## How to screen crystals of two elements for a target density of states near the Fermi level

This search goes through 14 crystals of two elements to find one with a density of states near the Fermi level of 0.441 states/eV per atom, within 0.010 states/eV per atom. The density of states near the Fermi level is calculated with r2SCAN+D3(BJ) in GPAW, one candidate at a time. The structures used here were relaxed beforehand with a different method, PBE.

As a starting point, the known mean atomic mass of every candidate is listed in the table below.

| candidate | mean atomic mass (u) |
|---|---|
| Mg3Au (P6_3/mmc) | 67.47 |
| Al2Au (antifluorite) | 83.64 |
| GaN (WC type) | 41.87 |
| InHg (R-3m) | 157.70 |
| Al2Sn (Immm) | 57.56 |
| BaCu (P6_3/mmc) | 100.44 |
| ZnAg (CsCl type) | 86.62 |
| KIn4 (I4/mmm) | 99.68 |
| AlSb (rock salt) | 74.37 |
| Au5Sn (R32) | 183.93 |
| Be2B (antifluorite) | 9.61 |
| LiAl (Fd-3m) | 16.96 |
| AlSb (Cmcm) | 74.37 |
| HgPb (R-3m) | 203.89 |

What do earlier results for crystals of two elements tell us? Mostly, a higher mean atomic mass goes together with a higher density of states near the Fermi level, and we will let this guide the choice.

1. To start, we calculate Be2B and obtain 0.236 states/eV per atom.
2. This is too low, so a crystal with a higher mean atomic mass is taken next: KIn4, with 99.68 u. It gives 0.336 states/eV per atom.
3. From the last two results, a linear estimate points to a mean atomic mass of roughly 194.25 u. We try HgPb, whose mean atomic mass of 203.89 u is nearest, and obtain 0.439 states/eV per atom.

This is the crystal we were looking for, so the search is finished.